The task for Si3Sn (P-4m2) is to find the biaxial strain in the (001) plane that brings its maximum zone-centre phonon frequency without LO shift to 430.3 cm⁻¹, within 1.0 cm⁻¹, using PBE calculations in the unnamed plane-wave code. We can run at -1.6, -0.8, 0, +0.8 and +1.6 %, with nothing in between.

Run 1, at 0 %, comes out at 441.6 cm⁻¹.

The value lies above the target. Since one run cannot tell which direction helps, a second is made at +0.8 %, with 434.6 cm⁻¹.

Fitting a straight line to the last pair of runs points to about +1.29 %. At +1.6 %, the nearest setting on offer, the result is 427.8 cm⁻¹.

Between the neighbouring settings +0.8 % and +1.6 % the result passes 430.3 cm⁻¹, but neither run lands within tolerance. Best available is +1.6 % (427.8 cm⁻¹). Interpolating linearly gives about +1.31 %.